Adjusting biaxial strain in the (11-20) plane to set the strain normal to the plane of YScIn2N4 (P3m1)

The aim is to find the biaxial strain in the (11-20) plane at which the strain normal to the plane of YScIn2N4 (P3m1) equals −1.3 % to within 0.3 %. Calculations were performed with PBEsol in Quantum ESPRESSO. The computed settings are restricted to -3, -1.5, +1.5 and +3 %.

Starting at +3 %, the calculation gives −2.9 %. Because a crystal that is stretched in a plane usually gets thinner across it and the present value is too low, setting −1.5 % was taken next. It gave 1.7 %. From a straight line through the previous two runs, the target is expected at about +1.4 %. The next run was therefore made at +1.5 % and gives −1.5 %. The result agrees with the target of −1.3 % within the tolerance, so no further runs were made.